We looked for the pressure at which the volume per atom of Mn4FeCo4Ni4Cu3 (I4mm) comes to 10.981 Å³, allowing a tolerance of 0.030 Å³. Each run used PET-OMat-S in UPET. Bear in mind that we can only look at 0, 2.5, 5 and 10 GPa, since those are the settings for which runs can be done here.

Starting from 0 GPa, the first result is 11.581 Å³. The value so far is too high. Since pressure lowers the volume per atom, the next setting to try is 2.5 GPa, which gives 11.413 Å³. A straight-line estimate through the last two runs lands at about 8.9 GPa. Since 10 GPa is the nearest available setting, that was run next, giving 10.999 Å³. With 10.999 Å³ at 10 GPa, the target of 10.981 Å³ is met. In total the search used three runs.